Among 12 films with (111) faces that contain aluminium, one with a density of states near the Fermi level of 0.46 states/eV per atom within 0.05 states/eV per atom is sought. PBEsol calculations in Quantum ESPRESSO 7.5 treat one candidate at a time.

Earlier calculations give the mean nearest-neighbour distance of each candidate, listed below.

| candidate | crystal structure | film | mean nearest-neighbour distance (Å) |
|---|---|---|---|
| Al2Pt(111) | antifluorite | 6.8 Å | 2.494 |
| AlCo3(111) | Cu3Au type | 4.1 Å | 2.394 |
| Al(111) | fcc | 9.3 Å | 2.830 |
| Li2Al3Au3(111) | – | 9 Å, Al at the surface | 2.679 |
| AlPt3(111) | Cu3Au type | 6.7 Å | 2.700 |
| Sc3Al(111) | – | 10 Å, Sc at the surface | 3.009 |
| MgScAl2(111) | – | 8 Å, Al at the surface | 3.001 |
| Zr3Al(111) | Cu3Au type | 5.0 Å | 2.892 |
| Sc3Al2Ni3(111) | – | 10 Å, Ni at the surface | 2.509 |
| Mg3Sc3Al2(111) | – | 10 Å, Mg at the surface | 3.004 |
| Sc3Zr3Al2(111) | – | 10 Å, Zr at the surface | 2.961 |
| Al3Cu(111) | Cu3Au type | 9.0 Å | 2.667 |

Within films with (111) faces that contain aluminium, earlier data link a larger mean nearest-neighbour distance with a higher density of states near the Fermi level in most cases. This guides the choice, and the rule is not applied beyond films with (111) faces that contain aluminium.

Mg3Sc3Al2(111) comes first and gives 1.01 states/eV per atom.

Above target, so a smaller mean nearest-neighbour distance is needed. AlPt3(111), at 2.700 Å, gives 0.94 states/eV per atom.

The next candidate, Al2Pt(111), has a smaller mean nearest-neighbour distance of 2.494 Å and gives 0.44 states/eV per atom.

This crystal is the one sought, and the search ends after three runs.